The target is a maximum zone-centre phonon frequency without LO shift of 235 cm⁻¹, within 30 cm⁻¹. The candidates are 13 crystals of three elements. One candidate at a time is calculated with PBE in VASP.

Earlier calculations provide the volume per atom for all candidates. The table gives them.

```
candidate          volume per atom (Å³)
NbAsO4 (Cmcm)                      13.8
Ca3PI3 (Pm-3m)                     34.1
MoGeO4 (Cmmm)                      10.6
Sc2Si2O7 (C2/m)                    11.8
LiTaO3 (P4/mbm)                    11.6
Ir2SiGe (P2_1)                     14.3
ScPO4 (I4_1/amd)                   10.8
Ni2AuIr (Pmmm)                     13.6
ScRuGe2 (Heusler)                  16.1
Na2NiO2 (Immm)                     12.7
Al2CoRu (P4/mmm)                   12.7
Sr2TiO4 (I4/mmm)                   13.9
TiGeO4 (P-42_1m)                   10.2
```

This search draws on earlier results for crystals of three elements. In those, the maximum zone-centre phonon frequency without LO shift was mostly lower when the volume per atom was larger. The next candidate is chosen accordingly. The first candidate is LiTaO3. Its maximum zone-centre phonon frequency without LO shift comes out as 876 cm⁻¹. The target is lower. Hence ScRuGe2 is tried, whose volume per atom is larger at 16.1 Å³. Its value is 228 cm⁻¹. The crystal matches the target within the tolerance. No further candidates are needed.